## Strain along [001] under uniaxial stress needed for a given uniaxial stress in Ti2Ta2AlRu5 (Amm2)

The aim is to find the strain along [001] under uniaxial stress at which Ti2Ta2AlRu5 (Amm2) has a uniaxial stress of −5.38 GPa, within 0.50 GPa. Method: MACE-MPA-0 in MACE. The available settings are -2, -1, +1 and +2 %, and no others can be run.

First run: −1 %, result −2.55 GPa.

The current value is too high. It is known that more stretching needs more tensile stress. This points to −2 %, and the run there gives −5.13 GPa.

That result is close enough to −5.38 GPa. The search stops after two runs.